MACE-MPA-0 calculations in MACE, done one candidate at a time, are used to find which of 9 crystals that contain sodium has an elastic constant C44 within 1 GPa of 35 GPa. The table below gives the volume per atom for each candidate, taken from earlier calculations.

| candidate | volume per atom (Å³) |
|---|---|
| Na2SeO (P31m) | 20.30 |
| NaPt2S3 (R-3m) | 20.95 |
| NaLiNbSbS6 (R3) | 24.57 |
| NaGaSe2 (I-42d) | 27.22 |
| Na4RhO4 (I4/m) | 13.73 |
| Na2TaBiO6 (P4/mmm) | 13.65 |
| Na2NbBiO6 (R-3) | 13.09 |
| NaLiFe2As2 (P4mm) | 15.79 |
| Na2MnCoAs2 (P-4m2) | 18.58 |

We can use a trend from earlier results for crystals that contain sodium: those with a larger volume per atom mostly show a lower elastic constant C44.

First, Na4RhO4 is calculated, with a result of 13 GPa. Because the last result is too low, the next choice is Na2NbBiO6, a crystal with a smaller volume per atom (13.09 Å³). It gives 34 GPa. This matches the target of 35 GPa within the tolerance, so this crystal is the one we were looking for, found after two runs.